Pressure needed to reach a target band gap for HfTiPb2O6 (P4/mmm)

Using VASP with PBEsol, we look for the pressure at which the band gap of HfTiPb2O6 (P4/mmm) comes to 1.57 eV, to within 0.01 eV. Sampling is restricted to 0, 5, 10, 15 and 20 GPa, with nothing in between.

First run: 5 GPa, giving 1.59 eV.
With the value above target and no direction yet known, a run at 10 GPa follows and yields 1.57 eV.
This falls within the tolerance, so the search for 1.57 eV ends with two runs.